### Finding the biaxial strain in the (001) plane at which ZrTiWSi6 (P2) reaches a target in-plane stress

Here the biaxial strain in the (001) plane is varied until the in-plane stress of ZrTiWSi6 (P2) comes to −5.91 GPa, allowing 0.50 GPa either way. Each run is a PET-OMAD-S calculation in UPET 0.3.1. Only the following settings can be run: -1.5, -0.75, +0.75 and +1.5 %.

At −0.75 % the result is −2.87 GPa.

Here it helps to recall that more stretching needs more tensile stress. The value is currently too high, so the next run uses −1.5 % and gives −5.90 GPa.

That counts as a match for the target, and the search is finished after two runs.